Tuning the mean nearest-neighbour distance of HfC (rock salt) by biaxial strain in the (110) plane

The aim is to find the biaxial strain in the (110) plane that brings the mean nearest-neighbour distance of HfC (rock salt) to 2.3262 Å, to within 0.0010 Å. Each run is a calculation with r2SCAN in the unnamed code. Calculations are available only at -1, -0.5, 0, +0.5 and +1 %.

Starting at 0 %, the result is 2.3202 Å. The value found up to this point is too low. Stretching a crystal usually moves its atoms apart, so the search moves to +1 %, where the result is 2.3268 Å. This meets the target of 2.3262 Å within the tolerance, which ends the search. Between the runs, a value of exactly 2.3262 Å would lie at roughly +0.909 %.